For ZrPtSe3S (single layer), we look for the biaxial strain in its plane at which the band gap comes to 0.68 eV within 0.01 eV. All runs use PBEsol and are done in GPAW. Runs can be done at -1.5, -0.75, 0, +0.75 and +1.5 %, but not at any setting in between or beyond.

The search begins at +0.75 %, with a result of 0.63 eV. The value is below the target, but one run alone cannot tell us which way to move. A second run at -0.75 % gives 0.52 eV. A straight line through the last two runs reaches the target at about +1.43 %. The nearest available setting is +1.5 %, which gives 0.68 eV. That meets the target of 0.68 eV. The search is complete after three runs.